We search 11 crystals that contain bismuth for one with a minimum direct gap of 0.334 eV, within 0.040 eV. Each candidate is calculated in turn with optB86b-vdW in VASP. Before these calculations, all structures had been relaxed with PBE+D3(BJ).

The known mean atomic mass of each candidate is given in the following table.

| candidate | mean atomic mass (u) |
|---|---|
| Bi2S2O (P4/nmm) | 100 |
| BiSbTeSe2 (C2/m) | 123 |
| YBi2SbS6 (Cm) | 82 |
| BiSbTeSe2 (R3m) | 123 |
| Bi3Te2Se (P3m1) | 160 |
| PbBi4Te7 (P-3m1) | 161 |
| BiSbTe2S (R3m) | 124 |
| Bi4Te3S3 (Cm) | 131 |
| YBiSe2S (R3m) | 98 |
| Bi2Te3 (R-3m) | 160 |
| BiI3 (P-31m) | 147 |

For crystals that contain bismuth, earlier results suggest that as the mean atomic mass rises, the minimum direct gap tends to fall. That helps in choosing which candidate to try.

We start with YBiSe2S, which gives 1.179 eV. The result is above the target. Next is Bi4Te3S3, with a higher mean atomic mass of 131 u, which gives 0.440 eV. This is too high, so we go to a crystal with a higher mean atomic mass: BiI3, whose mean atomic mass is 147 u. It gives 2.164 eV. The result for BiI3 moved away from the target, against the rule of thumb. So the mean atomic mass is not all that counts. We continue the search. Since the value is too high, we move to PbBi4Te7, which has a higher mean atomic mass (161 u). The result is 0.318 eV. So this is the crystal that matches the target of 0.334 eV, and the search ends.